Debye temperature of ZnTe (zinc blende) as a function of share of Zn replaced by Mg

Search over share of Zn replaced by Mg for ZnTe (zinc blende). Target Debye temperature: 190 K ± 2 K. Method PBEsol, program VASP. Only 0, 25, 50, 75 and 100 % are open for calculation.

Starting at 0 %: 226 K.

Too high on the first run, which already used an extreme setting. The search can only continue on the opposite side. 25 % gives 208 K.

Drawing a line through the last two results gives about 50 %. At 50 % the result is 196 K.

Continuing past the last setting, 100 % gives 183 K.

Straight-line estimate: 73 %. Next run at 75 %, the nearest available, returns 190 K.

Close enough to the target of 190 K. Search finished.